### Target longitudinal speed of sound: a search over crystals of space group R3m

Among 9 crystals of space group R3m, which reaches a longitudinal speed of sound of 4.85 km/s to within 0.10 km/s? Calculations with UPET 0.3.1 at the PET-MAD-S 1.6 level, one crystal at a time, decide it. Earlier calculations give the volume per atom of each candidate:

\begin{tabular}{lr}
\hline
candidate & volume per atom (Å³) \\
\hline
HfNb2V2N5 & 10.18 \\
MgZn4SeS4 & 20.81 \\
In5Sb3As2 & 32.25 \\
Si9Sn & 21.45 \\
Mg5TeS4 & 24.60 \\
CdGeN2 & 13.57 \\
MgPb3Te2Se2 & 30.03 \\
Al2Ga2InAs5 & 23.95 \\
HfWMoC2 & 12.47 \\
\hline
\end{tabular}

For crystals of space group R3m, earlier results mostly pair a larger volume per atom with a lower longitudinal speed of sound, and this guides the search.

First up is In5Sb3As2: 3.68 km/s. Since the value is too low, we pick Al2Ga2InAs5 with its smaller volume per atom (23.95 Å³) and obtain 4.87 km/s. The target, 4.85 km/s, is met within tolerance, so the search ends with this crystal after two runs.